For MoO3 (single layer), I need the biaxial strain in its plane that brings the effective electron mass to 0.96 mₑ, within 0.02 mₑ. The runs use PBEsol in Quantum ESPRESSO. Runs are possible at 0, +0.75, +1.5 and +3 % only.

I begin with 0 % and get 0.57 mₑ. I started at one end of the available settings and the value was too low. Every remaining setting lies on one side. With +0.75 % the value is 0.63 mₑ. Closer, not there yet. I continue to +1.5 % and get 0.77 mₑ. From a straight line through the last two runs: about +2.52 %. Next run at +3 %, the closest I can use. Result: 0.95 mₑ. This is close enough to 0.96 mₑ. The search ends after four runs.